Let us find the pressure at which GaBP2 (P-4m2) reaches a density of 4.25 g/cm³, to within 0.03 g/cm³. We try settings one at a time, calculating each with Quantum ESPRESSO at the PBEsol level. For this exercise, a calculation can be done at 0, 5, 10, 15 and 20 GPa, but not in between or beyond these values.

The first run, at 10 GPa, gives 4.12 g/cm³. The current value is too low, and pressure raises the density. Both together point to 15 GPa as the next setting. Running it gives 4.25 g/cm³. This meets the target of 4.25 g/cm³ within the tolerance, which took two runs in all.